## A prescribed elastic constant C12 for KYS2 (R-3m) and the pressure required to reach it

The pressure at which the elastic constant C12 of KYS2 (R-3m) attains 36.90 GPa, to within 0.80 GPa, is to be determined. For this purpose, calculations are carried out with PBEsol using Quantum ESPRESSO 7.5. The settings open to calculation are restricted to 0, 2, 4 and 6 GPa.

A value of 26.09 GPa results from the first run, at 0 GPa. A value that is too low was obtained in the first run, which used the end point of the range of settings. The remaining settings all lie on one side of it, and 4 GPa is taken next. It gives 36.82 GPa. The deviation from the target of 36.90 GPa is within the tolerance, so the search stops here, after two runs in all.